## The volume per atom as a search criterion across crystals that contain oxygen

Target: a volume per atom of 14.6 Å³, within 0.4 Å³. Candidates: 9 crystals that contain oxygen. Method: PBE+U in VASP 6.6.1, one candidate per run.

The mean atomic mass is known for every candidate. It is listed below.

```
candidate            mean atomic mass (u)
NdNi6AgO8 (R-3)                     45.77
Na2Mn3GaO8 (C2/c)                   29.18
Ca2VAsO6 (Cmc2_1)                   30.20
Rb4V2NiO6 (C2/m)                    46.03
Co2Ge4Pb3O14 (P1)                   54.52
Cs2Fe2Bi2O7 (P-3m1)                 69.80
Rb3Mn8O17 (Cm)                      34.57
BaYFe4O7 (P1)                       43.20
Li4VCrO6 (C2/c)                     18.89
```

This trend holds for crystals that contain oxygen in earlier results: a higher mean atomic mass mostly means a larger volume per atom. It guides the next choice. First, Ca2VAsO6: the volume per atom is 13.6 Å³. Since this is too low, a crystal with a higher mean atomic mass is taken next: Rb3Mn8O17, with a mean atomic mass of 34.57 u, which gives 13.0 Å³. For Rb3Mn8O17, the value went the wrong way. The mean atomic mass alone does not decide the result. We continue. Since the value is too low, we try BaYFe4O7. Its mean atomic mass of 43.20 u is higher. The result is 14.4 Å³. This crystal matches the target of 14.6 Å³. No further candidates are needed.